The question is which share of In replaced by Al brings the volume per atom of GaIn2Sb2P (I-4m2) to 29.7 Å³, within 0.2 Å³. Each run uses PET-MAD-S 1.6 in UPET. The search is limited to runs at 0, 25, 50, 75 and 100 %.

The search starts at 75 % and gets 26.9 Å³. The value falls short of the target, and the right direction is not yet clear. At 100 %, the result is 26.0 Å³. The value moved away from the target, so the search turns to 50 %: 27.7 Å³. The step helped but fell short. A run further on, at 0 %, yields 29.7 Å³. That meets the target of 29.7 Å³ within tolerance. The search stops here, after four runs.